Of 13 crystals of space group Pmm2, one was sought with an effective hole mass of 0.215 mₑ, within 0.020 mₑ. The effective hole mass was calculated candidate by candidate, using r2SCAN in VASP 6.6.1. Earlier calculations had given the band gap for every candidate. These values are listed below.

| candidate | band gap (eV) |
|---|---|
| Sc3Al2GaN6 | 1.34 |
| AlGa3P4 | 1.89 |
| GaInAsP | 0.72 |
| MgCdHg2Te4 | 0.64 |
| Ta3NbO10 | 2.23 |
| TiSnPb2O6 | 2.75 |
| AlIn5As2P4 | 1.00 |
| AlGa3SbP3 | 1.04 |
| GaBAsP | 0.47 |
| YSc2AlN4 | 0.75 |
| Zr3TiSe8 | 0.64 |
| MnCd3Te4 | 1.46 |
| AlIn5As4P2 | 0.68 |

Guide for the choice: in earlier results for crystals of space group Pmm2, those with a larger band gap mostly also had a larger effective hole mass.

Started with TiSnPb2O6, which gave 0.605 mₑ.

The last result was above the target. Next was Ta3NbO10, chosen for its smaller band gap of 2.23 eV, and it gave 1.823 mₑ.

The result for Ta3NbO10 moved away from the target, against the rule of thumb, so the band gap was not all that counted. The search went on. To bring the value down toward the target, a smaller band gap was tried: GaBAsP, at 0.47 eV, which gave 0.216 mₑ.

Its result lay within the tolerance, so this was the crystal looked for. The search ended after three runs.